## Cu3AsSe4 (I-42m): adjusting biaxial strain in the (110) plane to reach a chosen density

This section searches for the biaxial strain in the (110) plane that brings the density of Cu3AsSe4 (I-42m) to 5.593 g/cm³, within 0.006 g/cm³. All runs use r2SCAN in VASP 6.6.1. The calculations are possible at 0, +0.5, +1 and +1.5 % and at no other setting.

The first run, at 0 %, gives 5.636 g/cm³. So far the result is too high. We know that stretching a crystal usually lowers its density. This points to +0.5 %, which yields 5.605 g/cm³.

We keep the direction of the last step and go further, to +1 %, where we get 5.574 g/cm³. The search ends here without a setting that works. Between +0.5 % and +1 % the result crosses 5.593 g/cm³, but both values fall outside the tolerance. Of the two, +0.5 % comes closest with 5.605 g/cm³. A straight line between them hits the target at roughly +0.69 %.